I looked for the pressure at which ZrTiSi2 (Pmmm) has a lattice parameter b of 3.843 Å, allowing 0.003 Å either way, and used PBEsol in VASP 6.6.1 for every run. The available settings are 0, 4, 8, 12 and 16 GPa. No runs are possible between or beyond these values.

I began with a run at 8 GPa and got 3.828 Å. The value so far is too low. Since pressure usually shortens the lattice parameters, I moved to 0 GPa, which gave 3.863 Å. Following a straight line through the last two runs leads to about 4.6 GPa. The nearest available setting, 4 GPa, gave 3.844 Å. Since this lies within the tolerance, no further runs were needed. The search took three runs in total.